### Searching among crystals that contain hafnium for a particular density

Among 9 crystals that contain hafnium, I looked for a density of 9.0 g/cm³ to within 0.3 g/cm³, calculating one candidate at a time with PW91 in SIESTA.

I started from the known mean atomic mass of each candidate:

```
candidate           mean atomic mass (u)
Sr2HfTiO6 (I4/m)                      50
HfWMo2N2 (P4mm)                       97
Sr2HfNbO6 (I4/m)                      54
BaCaHf2O6 (I-42m)                     63
HfSnPb2O6 (R3m)                       81
HfWO5 (I4mm)                          63
Sr2HfSnO6 (P4/mmm)                    57
ZrHfCuP (P2_1/m)                      91
HfN (rock salt)                       96
```

To pick the next candidate, I leaned on a pattern seen in earlier results for crystals that contain hafnium: where the mean atomic mass is higher, the density is mostly higher as well.

The first candidate is BaCaHf2O6, and its density comes out as 7.5 g/cm³.

Since the value is too low, I chose HfSnPb2O6, with a mean atomic mass of 81 u, which is higher. The result is 9.2 g/cm³.

That meets the target of 9.0 g/cm³, so this crystal is the one.